### Search over pressure for the lattice parameter c of MgSnTeSe (P-6m2)

Target: a lattice parameter c of 15.4602 Å for MgSnTeSe (P-6m2), to within 0.0200 Å. Variable: pressure. Calculations: LDA, SIESTA. Calculations are available only at 0, 0.5, 1 and 1.5 GPa.

The first run, at 1 GPa, gives 15.3558 Å. It is known that pressure usually shortens the lattice parameters. As the value so far is too low, the search continued with 0 GPa. The result was 15.5820 Å. A straight line through the last two results puts the target near 0.54 GPa. At 0.5 GPa, the nearest setting available, the value is 15.4613 Å. The deviation from the target 15.4602 Å is within the tolerance, so the search stops here.